We seek a crystal among 11 crystals that contain sulfur with a longitudinal speed of sound of 4.87 km/s, within 0.09 km/s. The longitudinal speed of sound is computed for one candidate at a time. The calculations use SevenNet-0 in SevenNet 0.13.0. The mean nearest-neighbour distance of every candidate is known from earlier calculations. It is shown below.

| candidate | structure | mean nearest-neighbour distance (Å) |
|---|---|---|
| Cd3HgSe2S2 | P3m1 | 2.6156 |
| SnPb4Se3S2 | R-3m | 3.0292 |
| MgZnIn4S8 | F-43m | 2.4977 |
| CsKZnS2O6 | R3m | 1.8744 |
| La2CuS4 | I4/mmm | 2.5683 |
| Ca2MgSO6 | Fm-3m | 1.9267 |
| Sn4Se3S5 | Cm | 2.6434 |
| V4FeS8 | F-43m | 2.3000 |
| KVS2 | R3m | 2.6243 |
| Mg3TeSeS | P3m1 | 2.5757 |
| Zn4Te2SeS | C2/m | 2.6989 |

Earlier results for crystals that contain sulfur show a pattern. Those with a larger mean nearest-neighbour distance mostly have a lower longitudinal speed of sound. This guides the choice.

The search begins with Mg3TeSeS. It gives 4.69 km/s.

Too low. The next candidate needs a smaller mean nearest-neighbour distance. We take La2CuS4, at 2.5683 Å. The result is 4.90 km/s.

This crystal fits. The search is complete after two runs.